# The pressure required for a chosen lattice parameter c in TaSbCl8 (Cmmm)

Our task is to locate the pressure that brings the lattice parameter c of TaSbCl8 (Cmmm) to 7.420 Å, within 0.003 Å, by means of PBE+D3(BJ) calculations in VASP. Runs may be carried out at 0, 0.5, 1, 1.5 and 2 GPa, and at no other settings.

Starting at 0 GPa, we obtain 7.474 Å. As the value found so far is too high and pressure usually shortens the lattice parameters, the search continues with 1 GPa. The result at this setting is 7.445 Å. A linear estimate from the last two results places the target near 1.86 GPa. We therefore run at 2 GPa, the nearest setting available, and obtain 7.420 Å. The result is within the tolerance, so the target of 7.420 Å is met and no further runs are needed.